For ZrHfSi2O8 (I-4m2), a minimum direct gap of 5.546 eV is targeted, with a tolerance of 0.030 eV. The biaxial strain in the (001) plane is varied, and each setting is calculated with SCAN in VASP. The crystal structures had been relaxed with PBEsol before these calculations. Runs could be carried out at 0, +1.5, +3 and +4.5 % and at no other setting.

Starting at 0 %, the calculation returns 5.748 eV. The first run was made at an extreme setting. Its result was too high. This left only the settings on one side as candidates. The next choice was +3 %, which gave 5.326 eV. Following a straight line through the two latest results, the target should lie near +1.4 %. The run is made at +1.5 % and yields 5.536 eV. The target was 5.546 eV, and this result lies within the tolerance. The search therefore ends.